**CdF2 (rutile): band gap controlled by biaxial strain in the (001) plane**

Target: a band gap of 2.74 eV ± 0.01 eV for CdF2 (rutile). Setting varied: biaxial strain in the (001) plane. Method: PBEsol, run in GPAW. The accessible settings are limited to -2.4, -1.2, 0, +1.2 and +2.4 %.

At 0 % the first run gives 2.71 eV.
This is too low, and one run does not show which way to go. A second run at +2.4 % gives 2.76 eV.
By a straight line through the last two points, the target lies at about +1.4 %. +1.2 % is nearest and gives 2.73 eV.
At +1.2 % the value is 2.73 eV, which meets the target of 2.74 eV. The search took three runs.